Among 13 crystals of space group P2/m, the one with a Debye temperature of 307.3 K, within 10.0 K, was sought by calculating one candidate after another with SevenNet-0 in SevenNet 0.13.0. Earlier calculations give the mean nearest-neighbour distance of every candidate, and these values are collected in the following table.

```
candidate    mean nearest-neighbour distance (Å)
Mg3HgO4                                    2.175
Co3Ni4Cu                                   2.473
Al3Co2CuRu2                                2.516
MnCoAs2P2                                  2.303
Ge6SeS5                                    2.596
ZrHf3O8                                    2.100
Mg3CdO4                                    2.167
Mg3ZnO4                                    2.125
Al3Cu5                                     2.566
TaNb3O8                                    2.006
TaNb3S8                                    2.401
MgCdB4C4                                   1.763
Fe2Ni4CuPt                                 2.473
```

The choice of candidates was guided by a trend seen earlier for crystals of space group P2/m: where the mean nearest-neighbour distance is larger, the Debye temperature is mostly lower.

The first candidate is Ge6SeS5, whose Debye temperature comes out as 255.0 K. As the result falls short of the target, Fe2Ni4CuPt, with a smaller mean nearest-neighbour distance of 2.473 Å, is calculated next and gives 379.1 K. A straight line through the last two results puts the target at a mean nearest-neighbour distance of about 2.544 Å. Of the candidates left, Al3Cu5 comes nearest, at 2.566 Å, and it gives 327.9 K. No untried candidate lies in the range where the search now points. The results so far, read together with the guiding rule, indicate a mean nearest-neighbour distance between 2.566 Å and 2.596 Å for the wanted crystal, and every candidate not yet computed lies outside it. The search therefore concludes here, with Al3Cu5 at 327.9 K as the closest result.